Candidates from a set of 14 films that contain oxygen are calculated one at a time with PBEsol in VASP, until one shows an ionisation energy of 6.397 eV within 0.200 eV.

Earlier calculations report the mean nearest-neighbour distance of all candidates, and the table below summarises these values.

```
candidate	crystal structure	film	mean nearest-neighbour distance (Å)
TeO2(010)	P2_12_12_1	4.9 Å	1.868
ZrO2(100)	P4_2/nmc	14.3 Å	2.039
MgZn5O6(100)	C2	14.5 Å	1.940
La2LuYO6(11-20)	P3m1	3.8 Å	2.148
Si2Sn3O10(001)	–	8 Å, Si at the surface	1.813
BaSnO2(010)	P2_1/c	10.9 Å	2.203
Mg3ZnO4(010)	C2/m	4.5 Å	2.029
Al2SiO5(001)	Cmcm	4.5 Å	1.740
MgZnCdO3(11-20)	P3m1	8.3 Å	1.960
BaSrO2(11-20)	P-6m2	9.1 Å	2.469
ZrSiO4(110)	I4_1/amd	7.0 Å	1.725
Ti2N2O(110)	Cmc2_1	10.3 Å	1.822
AgReO4(001)	I4_1/a	11.3 Å	1.872
BaTeO3(001)	P2_1/m	6.8 Å	2.055
```

In earlier results for films that contain oxygen, the ionisation energy is mostly lower where the mean nearest-neighbour distance is larger. This guides which candidate we examine next. We start with Mg3ZnO4(010), whose ionisation energy comes out at 4.313 eV. To bring the value up, we select Al2SiO5(001), whose mean nearest-neighbour distance of 1.740 Å is smaller, and obtain 5.251 eV. Since the result is too low, the next candidate has a smaller mean nearest-neighbour distance. For ZrSiO4(110) (1.725 Å), we obtain 7.809 eV. Search terminated without result. From the results so far and the search rule, the sought crystal should have a mean nearest-neighbour distance between 1.725 Å and 1.740 Å. None of the untried candidates falls in this interval. Closest value obtained: 5.251 eV, for Al2SiO5(001).